This section searches 14 crystals of space group R3m for a maximum zone-centre phonon frequency without LO shift of 363.24 cm⁻¹ within 20.00 cm⁻¹. Each candidate is calculated in turn with MACE-MPA-0 in MACE 0.3.16.

The following table shows the bulk modulus of each candidate, taken from earlier calculations.

```
candidate    bulk modulus (GPa)
Ga2In3AsP4                   66
ZnSnTeC                      57
B7Sb3P4                     136
GaInSbN                      55
Zr2Ti2MoC5                  256
TiNbAl2Co8                  186
GaAuSe2                      33
ZnHg4S5                      51
ZrVSiN                      124
TaNb2MoC3                   281
Al2GaIn4Sb7                  44
Ga8As4P3N                    74
BiSb7                        35
Fe2Co2Ni                    158
```

Among crystals of space group R3m, a higher bulk modulus mostly goes with a higher maximum zone-centre phonon frequency without LO shift, according to earlier results. The search uses this to pick the next candidate.

We begin with Ga2In3AsP4, which gives 339.02 cm⁻¹. We continue with Ga8As4P3N, whose bulk modulus is higher at 74 GPa, because the last result is too low. This yields 370.43 cm⁻¹. This crystal meets the target of 363.24 cm⁻¹, and the search stops.